In this search, the setting that changes is the biaxial strain in the (100) plane, and the goal is a mean nearest-neighbour distance of 1.930 Å for Si8GeC7 (Pm), within 0.002 Å. All runs use PBE in CP2K 2026.2. Only the following settings can be computed: -1, 0, +1 and +2 %.

A first calculation at 0 % yields 1.917 Å. It is known that stretching a crystal usually moves its atoms apart. Because the result obtained so far is too low, the next run uses +2 %, and it yields 1.935 Å.

Drawing a straight line through the two most recent results points to about +1.4 %. We take the closest setting, +1 %, and get 1.926 Å. Two adjacent settings, +1 % and +2 %, produce results on opposite sides of 1.930 Å, but both are too far from it to count. The search therefore finds no suitable setting. The closest result belongs to +1 %, at 1.926 Å, and linear interpolation between the two puts the target near +1.4 %.